The task here is to find the strain along [010] under uniaxial stress at which the transverse strain of Mn2Fe2Ni3Pd (Pmmm) comes to 0.3 %, within 0.1 %. We answer it by calculation with PBE in VASP. We are restricted to the settings -1.5, -0.75, +0.75 and +1.5 %, since these are the only ones for which calculations can be run.

Starting at -1.5 %, we find 0.6 %.

It helps here to recall that a crystal that is stretched in one direction usually shrinks across it. The value obtained so far is too high, so the next run uses +0.75 %, on the side this indicates, and yields -0.3 %.

A linear estimate from the last two runs places the target near -0.75 %. We take the nearest available setting, -0.75 %, and obtain 0.3 %.

The target of 0.3 % is thus met within the tolerance, and the search ends.